Among 9 films with (111) faces, we look for one with an ionisation energy of 7.0 eV, within 0.1 eV. Each candidate is calculated in turn, using r2SCAN in VASP. The crystal structures had been relaxed beforehand with a different method, PBE. The band gap of each candidate is known from earlier calculations and is listed below.

```
candidate      crystal structure                               film  band gap (eV)
Rb2SnBr6(111)              Fm-3m                             19.1 Å            1.8
Si3F(111)                      –   10 Å, H-capped, F at the surface            1.1
Mg2Sn(111)                     –            12 Å, Mg at the surface            0.4
Sr3H4Br2(111)                  –            10 Å, Br at the surface            2.4
Si3Br(111)                     –  10 Å, H-capped, Br at the surface            1.1
Si3H(111)                      –   10 Å, H-capped, H at the surface            1.4
Cs2SnI6(111)               Fm-3m                             13.9 Å            0.7
Sr3Cl2F4(111)                  –            10 Å, Cl at the surface            5.9
Sr3H4Cl2(111)                  –            10 Å, Cl at the surface            2.4
```

We choose with a rule drawn from earlier results for films with (111) faces: a larger band gap mostly means a higher ionisation energy.

1. We calculate Rb2SnBr6(111) first and obtain 6.7 eV.
2. Too low. The next candidate, Sr3H4Br2(111), has a larger band gap (2.4 eV) and gives 7.0 eV.

This is the crystal we were looking for, and the search ends here.